We seek the pressure at which Si2Ge5Sn (R3m) has a volume per atom of 22.9 Å³, within 0.1 Å³. The calculations use PET-OMat-S in UPET. We can run the calculation at 0, 1.5, 3 and 4.5 GPa, and at no other setting.

At 0 GPa, the first run yields 24.4 Å³.

The value so far is too high. We know that pressure lowers the volume per atom. The next setting is therefore 3 GPa. It gives 23.3 Å³.

A straight line through the last two runs reaches the target at about 4.1 GPa. The nearest available setting is 4.5 GPa. It gives 22.9 Å³.

This is within the tolerance. The search ends.